# Screening point defects in crystals that contain germanium for a target maximum gap near the Fermi level

Using VASP 6.6.1 with PBE, I went through 11 point defects in crystals that contain germanium one at a time to find one with a maximum gap near the Fermi level of 1.3 eV, within 0.1 eV.

For each candidate, the distance to the site's neighbours from earlier calculations is as follows.

| candidate | crystal structure | defect | mean distance to neighbours (Å) |
|---|---|---|---|
| Si4Ge | Imma | Bi-doped, cell of 30 atoms | 2.6686 |
| Si2GeN4 | Cc | O-doped, cell of 28 atoms | 1.8827 |
| Si6GeC5 | P31m | N-doped, cell of 36 atoms | 1.9173 |
| Si5GeN8 | R-3m | Ga-doped, cell of 28 atoms | 2.0180 |
| Ga4GeO8 | C2/m | Zn-doped, cell of 26 atoms | 2.0941 |
| Al2Ga2GeO8 | C2/m | Pb-doped, cell of 26 atoms | 2.2912 |
| Si3GeO8 | P2/m | Hf-doped, cell of 48 atoms | 2.0193 |
| Ge2SiN4 | P2_1/m | Sb-doped, cell of 28 atoms | 2.0586 |
| Si7Ge | R3m | P-doped, cell of 32 atoms | 2.3702 |
| ZnGeO3 | R-3 | 12.5% Cr | 1.9380 |
| Hf2SiGeO8 | I-4 | 6.25% N | 1.8290 |

Among point defects in crystals that contain germanium, a larger distance to the site's neighbours has mostly gone with a smaller maximum gap near the Fermi level in earlier results, so the search uses that as a guide. I started with P-doped Si7Ge, which gives a maximum gap near the Fermi level of 0.3 eV. That's too low, so next is a crystal with a smaller distance to the site's neighbours: Zn-doped Ga4GeO8, at 2.0941 Å. It gives 1.9 eV. A linear estimate from the two most recent results suggests a distance to the site's neighbours of approximately 2.1976 Å. The nearest remaining candidate is Pb-doped Al2Ga2GeO8, with 2.2912 Å, which yields 1.3 eV. That is the one. Finished after three runs.